This section identifies which of 10 crystals of two elements reaches a band gap of 0.93 eV to within 0.20 eV. Each candidate is calculated in turn with HSE06 in the unnamed code. Below, each candidate is listed with its known mean atomic mass.

```
candidate    structure  mean atomic mass (u)
GeS2             I-42d                  45.6
NaH          rock salt                  12.0
ZnS2            pyrite                  43.2
BaS          rock salt                  84.7
PbSe         CsCl type                 143.1
SiO2          P4_32_12                  20.0
MoTe2            P-6m2                 117.0
NaH        zinc blende                  12.0
GaS               R-3m                  50.9
CuAu            P4/mmm                 130.3
```

For crystals of two elements, earlier results indicate that the band gap is mostly smaller where the mean atomic mass is higher. This trend guides the search. As the first candidate, NaH (zinc blende) has a band gap of 4.62 eV. Being above the target, the result calls for a higher mean atomic mass. The next candidate, BaS at 84.7 u, gives 3.14 eV. Since the result exceeds the target, the next candidate has a higher mean atomic mass. This is CuAu (130.3 u), which gives 0.00 eV. Drawing a straight line through the last two points gives a mean atomic mass of about 116.8 u for the target. MoTe2, with 117.0 u, is the nearest of those left and gives 1.57 eV. No untried candidate has a mean atomic mass in the interval from 117.0 u to 130.3 u, which is where the results and the search rule locate the wanted crystal. The search therefore stops here. The nearest result was that of MoTe2, 1.57 eV.